### Looking for a target bulk modulus among crystals that contain iron

Here's the question. We have 14 crystals that contain iron. Which one has a bulk modulus of 165.0 GPa, within 7.0 GPa? We calculate the bulk modulus with r2SCAN in the unnamed code, one candidate at a time. Here is what earlier calculations give for the volume per atom of each candidate.

```
candidate      structure  volume per atom (Å³)
Fe6Ge2B            P-62m                  11.4
FeCu3S4            P-43m                  18.9
FeCo2Ge          Heusler                  11.6
Sr2TiFeO6          Fm-3m                  11.6
Sc2Al4FeGe2       I4/mmm                  16.9
FePI              Pmn2_1                  18.3
FeNiPd2           P4/mmm                  13.3
FeSe2               Pnnm                  16.4
FeSn           CsCl type                  14.8
FeTeSe            Pmn2_1                  18.8
FeRu2Sn          Heusler                  14.8
FeCu3Se2S2          Cmm2                  20.0
ZnFe2Co4Si        P4/nmm                  11.1
Ba2Fe2Se2Cl2O     I4/mmm                  22.3
```

Earlier results for crystals that contain iron show a pattern. Those with a larger volume per atom mostly have a lower bulk modulus. We use that to pick the next candidate.

1. For Sr2TiFeO6, the bulk modulus is 178.5 GPa. That's our starting point.
2. Too high. So next we want a larger volume per atom. That's FeNiPd2, at 13.3 Å³. It gives 192.0 GPa.
3. The rule of thumb didn't hold for FeNiPd2. Its result is further from the target. The volume per atom alone doesn't decide it. We carry on. Since the value is too high, FeSn is tried next because of its larger volume per atom of 14.8 Å³. Its result is 162.2 GPa.

Target met. FeSn gives 162.2 GPa, after three runs in total.